The task is to find the thickness of a film with (110) faces at which HfSiO4 (I4_1/amd) has a minimum direct gap of 4.286 eV, allowing a deviation of 0.030 eV. To do so, we perform calculations with PBEsol in GPAW 26.7.0. The calculations can be carried out only at the following settings: 4.6, 7, 9.3 and 11.6 Å.

A first calculation is made at 11.6 Å. The result is 4.571 eV. Since the first run sat at the edge of the available settings and its value was too high, the remaining settings all lie on one side. Of these, 9.3 Å is tried next and gives 4.473 eV. The direction was correct, but the target has not yet been reached. Continuing to 7 Å, we obtain 4.275 eV. This is within the tolerance of the target, so the search ends here after three runs.

All of the calculations described above are gathered below, listed in the order in which they were made.

| thickness (Å) | minimum direct gap (eV) |
|---|---|
| 11.6 | 4.571 |
| 9.3 | 4.473 |
| 7 | 4.275 |